## Finding the pressure at which SrZrNi4P4 (C2/m) reaches a chosen lattice parameter b

The aim here is to find the pressure at which the lattice parameter b of SrZrNi4P4 (C2/m) reaches 3.7853 Å, within 0.0030 Å. This is done with calculations using PBEsol in the unnamed code. It should be kept in mind that runs are possible only at 0, 3, 6 and 9 GPa.

Starting at 0 GPa, the calculated value is 3.8098 Å. Because pressure usually shortens the lattice parameters, and the value at this point is too high, it makes sense to move to 3 GPa. This run gave 3.7857 Å. The target of 3.7853 Å is reached at 3 GPa, where the value is 3.7857 Å. This needed two runs.